Search over share of Ga replaced by Al for a set Debye temperature in GaSb (zinc blende)

For GaSb (zinc blende), the question is which share of Ga replaced by Al gives a Debye temperature of 279.7 K, to within 1.0 K. It is answered with PET-OMat-S calculations in UPET 0.3.1. The available settings are limited to 0, 25, 50, 75 and 100 %.

At 0 %, the first result is 253.9 K. The search began at one end of the range, where the value came out too low. Moving to the only side left, 25 % gives 261.5 K.

A linear estimate from the last two runs puts the target near 85 %. The closest setting available, 75 %, gives 274.0 K. A straight line through the last two runs reaches the target at about 98 %. The nearest available setting is 100 %, which gives 280.0 K. The result is close enough to the target, and no further runs are needed.

The complete set of runs, listed in the order performed, is as follows.

| share replaced (%) | elastic Debye temperature (K) |
|---|---|
| 0 | 253.9 |
| 25 | 261.5 |
| 75 | 274.0 |
| 100 | 280.0 |